To find a crystal among 13 crystals of the Cu3Au type with a transverse speed of sound of 1.59 km/s to within 0.04 km/s, sequential SevenNet-0 calculations were carried out in SevenNet.

The mean nearest-neighbour distance of each candidate, known from earlier calculations, is listed below.

```
candidate  mean nearest-neighbour distance (Å)
VZn3                                    2.7107
ThRh3                                   2.9273
Ag3W                                    2.9201
Mg3In                                   3.1846
MnPd3                                   2.7817
ThPt3                                   2.9990
Zr3Ga                                   3.0844
MnAl3                                   2.7139
NiAu3                                   2.8493
FeCo3                                   2.5112
Co3Pd                                   2.5772
NiAg3                                   2.8403
Li3Cu                                   2.7796
```

Among crystals of the Cu3Au type, a larger mean nearest-neighbour distance had mostly gone with a lower transverse speed of sound in earlier results, and this was used to select the next candidate.

The first candidate was FeCo3, with a calculated transverse speed of sound of 2.34 km/s.

To lower the result, we selected NiAu3, whose mean nearest-neighbour distance of 2.8493 Å was larger, and obtained 0.92 km/s.

Drawing a straight line through the last two results gave an estimated mean nearest-neighbour distance of about 2.6898 Å. The closest remaining candidate was VZn3, with 2.7107 Å, which gave 2.30 km/s.

The last two results, joined by a straight line, pointed to a mean nearest-neighbour distance of about 2.7820 Å. Among those left, MnPd3 was closest at 2.7817 Å, and it gave 1.90 km/s.

A straight line through the last two results placed the target at a mean nearest-neighbour distance of about 2.8367 Å. Of the remaining candidates, NiAg3 came closest, with 2.8403 Å, and gave 1.52 km/s.

The interval from 2.7817 Å to 2.8403 Å in mean nearest-neighbour distance was indicated by the results and the search rule as the location of the wanted crystal. No untried candidate lay within it, so the search was closed. The closest computed value was that of NiAg3, 1.52 km/s.